At which biaxial strain in its plane does the mean nearest-neighbour distance of W2SeS3 (single layer) come to 2.422 Å, within 0.001 Å? PBEsol calculations in GPAW 26.7.0 were used to find out. The calculations could be set up at 0, +0.75, +1.5 and +3 % and at no other settings.

Run one was done at +1.5 % and gave 2.427 Å. Because stretching a crystal usually moves its atoms apart, and because the value so far was too high, the search continued with +0.75 %. This run gave 2.422 Å. That value lay within the tolerance, and the search was closed.